### Share of N replaced by P required for a chosen band gap in Li3N (P6/mmm)

Target: a band gap of 0.939 eV for Li3N (P6/mmm), to within 0.005 eV, by varying the share of N replaced by P. Calculations were done with PBEsol in VASP 6.6.1. The settings open to us are limited to 0, 33.3, 66.7 and 100 %.

Starting at 100 %, we obtain 0.874 eV. Starting from an extreme setting gave a value below the target. That leaves only the settings on one side, and 33.3 % comes next, at 0.951 eV. Between 33.3 % and 100 % the target must be crossed, so 66.7 % comes next. It gives 0.938 eV. That falls within the tolerance, which ends the search after three runs.